# Finding the share of Ga replaced by Al at which LaGaO3 (R-3c) reaches a target lattice parameter a

I looked for the share of Ga replaced by Al that brings the lattice parameter a of LaGaO3 (R-3c) to 5.5739 Å, within 0.0090 Å, using MACE-MPA-0 in MACE and trying one setting after another. Runs are possible only at 0, 25, 50, 75 and 100 %, so that is the set of settings to choose from.

My starting point was 0 %, and the result there was 5.5910 Å. Because the run at the end of the range already gave too high a value, the remaining candidates all lay on one side of it. Of those, 25 % was next, and it gave 5.5464 Å. The search ended without a match. The target of 5.5739 Å lies between the results for the neighbouring settings 0 % and 25 %, but neither comes within the tolerance. 0 % is the closer one, giving 5.5910 Å. Interpolating linearly between the two, the target would be reached at about 10 %.